**Locating the biaxial strain in the (001) plane at which Cs2PdI6 (I4/mmm) attains a target minimum direct gap**

This search seeks the biaxial strain in the (001) plane for which Cs2PdI6 (I4/mmm) has a minimum direct gap of 0.589 eV, with a tolerance of 0.004 eV. Each run is a PBEsol calculation performed in VASP 6.6.1. Calculations are available only at the following settings: -0.5, 0, +0.5 and +1 %.

The initial setting is 0 %. This gives 0.557 eV. The result lies below the target. To establish which way to proceed, the calculation is repeated at +0.5 %, with the result 0.587 eV. This agrees with the target of 0.589 eV within the tolerance, and the search ends after two runs.